A search of films with (010) faces for a specified electron affinity

We screen 8 films with (010) faces for an electron affinity of 4.716 eV, allowing 0.050 eV, with sequential PW91 calculations in VASP 6.6.1. We relax all crystal structures with PBE before these calculations.

For each candidate, the band gap is known from earlier calculations, as the following table shows.

| candidate | crystal structure | film | band gap (eV) |
|---|---|---|---|
| Ag2O3(010) | Fdd2 | 13.0 Å | 0.214 |
| CuBiTeSe(010) | Pmc2_1 | 4.4 Å | 0.807 |
| Pb3TeSe2(010) | C2/m | 20.2 Å | 0.391 |
| Ba2LaNbO6(010) | C2/m | 6.1 Å | 2.196 |
| Ga3AlAs4(010) | Cm | 10.2 Å | 0.844 |
| Al3SbAs2(010) | Imm2 | 12.5 Å | 0.634 |
| Mg2ZnSi3N6(010) | Cm | 13.8 Å | 1.181 |
| ZnAs(010) | Pbca | 3.7 Å | 1.130 |

The choice of candidates follows a trend seen in earlier results for films with (010) faces. In these, a larger band gap usually comes with a smaller electron affinity.

The first candidate is Al3SbAs2(010), whose electron affinity comes out at 4.270 eV. Since the result is too low, the next candidate has a smaller band gap. Pb3TeSe2(010) (0.391 eV) gives 4.312 eV. To bring the value up, we move to Ag2O3(010), which has a smaller band gap (0.214 eV). Its result is 6.495 eV. The results to date and the search rule narrow the band gap of the wanted crystal to the range from 0.214 eV to 0.391 eV. No candidate that we have not yet tried falls within it, so the search stops after three runs. The closest value comes from Pb3TeSe2(010), at 4.312 eV.